Looking among crystals that contain lanthanum for a set formation energy

The search covers 10 crystals that contain lanthanum, looking for a formation energy of −0.56 eV/atom give or take 0.10 eV/atom. Each candidate is calculated in turn, with PBEsol in GPAW.

Each candidate has a known mean nearest-neighbour distance from earlier calculations. They are as follows.

| candidate | structure | mean nearest-neighbour distance (Å) |
|---|---|---|
| La2Ag3Pt3 | Amm2 | 2.847 |
| LaTi2BiO6 | P4/mmm | 2.117 |
| La8TeSe2SO8 | C2/m | 2.536 |
| La2FeO4 | I4/mmm | 2.134 |
| La2PtSi6 | Amm2 | 2.533 |
| LaPd2Si | R-3m | 2.665 |
| LaPt2Si | R-3m | 2.660 |
| La3CI5 | P-1 | 2.773 |
| SrLa | CsCl type | 3.792 |
| LaTaO4 | P-4m2 | 2.162 |

For crystals that contain lanthanum, earlier results link a larger mean nearest-neighbour distance with a higher formation energy in most cases. That trend steers the choice of candidate.

First candidate: LaPt2Si. It gives −1.00 eV/atom. Below the target, so the search moves to a larger mean nearest-neighbour distance. La2Ag3Pt3, with 2.847 Å, gives −0.51 eV/atom. This is the crystal in question, and the search ends.